Which of 11 films with (100) faces has an electron affinity of 2.749 eV, within 0.100 eV? Candidates are calculated one by one with PW91 in SIESTA. Before these calculations, all structures had been relaxed with PBEsol.

Candidates and their band gap, from earlier calculations:

| candidate | crystal structure | film | band gap (eV) |
|---|---|---|---|
| In3SbAs2(100) | I-4m2 | 8.9 Å | 0.78 |
| Si3GeSn2(100) | I-4m2 | 6.2 Å, H-capped | 1.10 |
| VSnO4(100) | Cmmm | 6.5 Å | 0.49 |
| Si3C(100) | Pmn2_1 | 10.0 Å | 0.49 |
| SiGe(100) | I-4m2 | 3.9 Å, H-capped | 2.05 |
| In2O3(100) | C2/m | 5.8 Å | 0.84 |
| Al2GaAs3(100) | Imm2 | 4.0 Å | 1.86 |
| YAlO3(100) | Pnma | 8.0 Å | 3.56 |
| LaTaSi2O8(100) | I-4m2 | 10.3 Å | 2.99 |
| Sr2ZrHfO6(100) | I4/m | 11.5 Å | 3.87 |
| Sc3Ga2N5(100) | C2/m | 9.0 Å | 0.89 |

In earlier results on films with (100) faces, band gaps and electron affinities mostly move in opposite directions: a larger band gap, a smaller electron affinity. That guides the choice.

1. To begin, In2O3(100) was calculated. It gives 5.519 eV.
2. To bring the value down, the next candidate has a larger band gap: YAlO3(100) (3.56 eV). It returns 2.708 eV.

YAlO3(100) meets the target with 2.708 eV, after two runs.